Which of 11 crystals that contain hafnium has a band gap within 0.1 eV of 3.5 eV? Candidates are calculated one by one with PBEsol in CP2K. The calculations use geometries relaxed earlier with PBE+D3(BJ).

Known values of mean atomic mass for all candidates are listed here.

| candidate | structure | mean atomic mass (u) |
|---|---|---|
| HfO2 | CdI2 type | 70 |
| ZrHfTe2Se2 | Pm | 114 |
| HfVS4 | P2/m | 60 |
| Hf5Se2S8 | P-3m1 | 87 |
| HfSnS4 | P-3m1 | 71 |
| HfMoTeS3 | P3m1 | 83 |
| HfTaSe4 | P2/m | 113 |
| ZrHfN2Cl2 | R3m | 61 |
| ZrHfCl8 | P2 | 55 |
| ZrHfS4 | P-3m1 | 66 |
| HfS2 | CdI2 type | 81 |

The candidates are crystals that contain hafnium. For such crystals that contain hafnium, earlier results link a higher mean atomic mass with a smaller band gap in most cases. The choice relies on this link.

The first calculation, for HfMoTeS3, yields a band gap of 0.0 eV.

The result is too low, so the next candidate has a lower mean atomic mass: ZrHfCl8, at 55 u. It gives 3.5 eV.

This crystal is the one that was looked for, and the search ends here.